Setting the density of states near the Fermi level of TiMoTe2S2 (P-6m2) by adjusting the biaxial strain in the (0001) plane

The question here is at which biaxial strain in the (0001) plane the density of states near the Fermi level of TiMoTe2S2 (P-6m2) reaches 0.62 states/eV per atom, to within 0.01 states/eV per atom. We answer it with rev-vdW-DF2 calculations in VASP. Only the settings 0, +0.75, +1.5 and +2.25 % are available for runs.

At +0.75 %, the first value obtained is 0.70 states/eV per atom. This is above the target. With only one point, the direction is not yet clear, so we try +1.5 % next, which gives 0.66 states/eV per atom.

From a straight line through the last two runs, the target should lie near +2.25 %. A run at +2.25 %, the nearest setting on offer, gives 0.62 states/eV per atom. That is close enough to the target of 0.62 states/eV per atom, and the search stops after three runs.